The question is which of 11 crystals that contain lutetium has an elastic constant C33 of 324.44 GPa, within 10.00 GPa. We calculate the elastic constant C33 for one candidate at a time, with PBEsol in VASP 6.6.1.

Earlier calculations already give the volume per atom for every candidate. These values are collected in the following table.

| candidate | structure | volume per atom (Å³) |
|---|---|---|
| LuAlIn2 | P4/mmm | 21.4 |
| LuYAl2O6 | P4/mmm | 9.8 |
| RbLuTe2 | R-3m | 34.9 |
| LuInN2 | I4_1/amd | 12.9 |
| LuBS3 | R-3c | 20.4 |
| KLuS2 | R-3m | 24.0 |
| LuAl3C3 | P6_3/mmc | 12.0 |
| La2LuScO6 | P-6m2 | 15.3 |
| LuAg2 | I4/mmm | 19.5 |
| Lu2InN3 | P-3m1 | 12.9 |
| CsLuCl4 | R-3m | 29.4 |

Previous results for crystals that contain lutetium suggest a rule we can use here: a larger volume per atom mostly comes with a lower elastic constant C33. We pick candidates accordingly.

1. The first calculation, for RbLuTe2, gives 54.85 GPa.
2. Too low. The next candidate should have a smaller volume per atom, so we take LuAg2, whose volume per atom is 19.5 Å³. Result: 166.40 GPa.
3. We are below the target and go to a smaller volume per atom: the calculation for LuYAl2O6, with a volume per atom of 9.8 Å³, yields 414.30 GPa.
4. That is too high, so a crystal with a larger volume per atom is next: La2LuScO6, with a volume per atom of 15.3 Å³. It gives 204.19 GPa.
5. Linear estimate from the last two points: a volume per atom of about 12.2 Å³. The closest remaining candidate is LuAl3C3, at 12.0 Å³, and it yields 326.89 GPa.

This value matches the target of 324.44 GPa, so the crystal is the one sought, and we stop here.